At which share of N replaced by C does the lattice parameter a of HfTiN2 (P4/nmm) come to 3.1263 Å, within a tolerance of 0.0010 Å? To answer this, a series of r2SCAN calculations was run in VASP. Calculations are available only at 0, 6.25, 12.5 and 25 %, so the answer can be given only in terms of these settings.

Starting at 25 %, the first run returns 3.1403 Å. The opening run used a setting at the limit of the range, and its value turned out to be too high. This left only one side of the range open, so the search moved on to 12.5 %, where the value was 3.1266 Å. No further calculation is required, as this result already lies within the tolerance.